Biaxial strain in the (001) plane required for a given volume per atom of ZrTiSi2 (P2_1/m)

For ZrTiSi2 (P2_1/m), the biaxial strain in the (001) plane was sought at which the volume per atom equals 16.58 Å³ to within 0.02 Å³, using VASP with PBE. Calculations are available only at -0.8, 0, +0.8 and +1.6 %.

Starting at 0 % gave 16.43 Å³. As the result is too low and stretching a crystal usually gives it more volume, the search was moved accordingly. With +0.8 %, 16.58 Å³ was obtained. The target of 16.58 Å³ is thereby met within the tolerance, and the search was stopped.